**Picking one of the crystals of three elements by its minimum direct gap**

We want to find, among 11 crystals of three elements, one whose minimum direct gap is 0.52 eV to within 0.10 eV. Each candidate is calculated in turn with PBE+D2 in ABINIT 10.8.3. The geometries were taken from an earlier relaxation with PBEsol. Below, each candidate is shown with its mean atomic mass, known beforehand.

```
candidate  structure  mean atomic mass (u)
AlGa2N3       P6_3mc                    35
AlBP2            R3m                    25
Si3GeO8         Pmmm                    24
Al2BN3          P3m1                    18
GaAlP2           R3m                    40
AlBAs2           R3m                    47
ScAl2N3         P3m1                    23
AlBN2            R3m                    16
AlGaO3            Cm                    29
LiNbO3          R-3c                    30
Sn4Se3S5          Cm                    73
```

To pick candidates, we rely on what earlier results for crystals of three elements show: those with a higher mean atomic mass mostly have a smaller minimum direct gap.

1. The first candidate is Si3GeO8, and its minimum direct gap comes out as 3.91 eV.
2. Because the result is too high, we choose Sn4Se3S5 next, whose mean atomic mass of 73 u is higher. Its value is 0.52 eV.

With this result the search is complete, as this crystal is the one we set out to find.